Finding the biaxial strain in the (110) plane at which Cu2HgGeS4 (I-42m) reaches a target mean nearest-neighbour distance

The task is to bring the mean nearest-neighbour distance of Cu2HgGeS4 (I-42m) to 2.3027 Å, within 0.0010 Å, by changing the biaxial strain in the (110) plane. Each run is a MACE-MPA-0+D3(BJ) calculation in MACE 0.3.16. The available settings are -3, -2, -1 and 0 %. Runs at any other setting are not possible.

We start at -3 %. The result is 2.2795 Å. From physics we know that stretching a crystal usually moves its atoms apart. The current value is too low, so we move to -2 %. The result is 2.2864 Å. By a straight line through the last two runs, the target lies near +0.4 %. The nearest setting is 0 %. It yields 2.3021 Å. This is close enough to 2.3027 Å. The search ends after three runs.